**A search among crystals that contain titanium for a given density of states near the Fermi level**

The study searches 10 crystals that contain titanium for one with a density of states near the Fermi level of 1.24 states/eV per atom, within 0.04 states/eV per atom. We compute the density of states near the Fermi level for one candidate after another, using PBEsol in GPAW 26.7.0.

Each candidate already has a calculated mean nearest-neighbour distance, shown in the table.

| candidate | structure | mean nearest-neighbour distance (Å) |
|---|---|---|
| TiTaCu6 | Pmm2 | 2.52 |
| TiNiSiGe | Pmn2_1 | 2.42 |
| TiCo2 | cubic Laves | 2.45 |
| TiTaGe2O6 | P4/mmm | 2.05 |
| TiTaSi3Ge | C2 | 2.56 |
| TiRh | R-3m | 2.62 |
| TiTaMo2 | P4/mmm | 2.74 |
| TiVAl2 | P4/mmm | 2.71 |
| Ti3W | P2/m | 2.68 |
| TiVCN | P4/mmm | 2.07 |

Among crystals that contain titanium, a larger mean nearest-neighbour distance mostly goes with a higher density of states near the Fermi level, according to earlier results. The search uses this to pick the next candidate. We begin with TiTaSi3Ge, which gives 0.26 states/eV per atom. The result falls short of the target. We therefore pick TiTaMo2, whose mean nearest-neighbour distance is larger at 2.74 Å, and obtain 1.22 states/eV per atom. This crystal is the one the search looks for, so it ends here.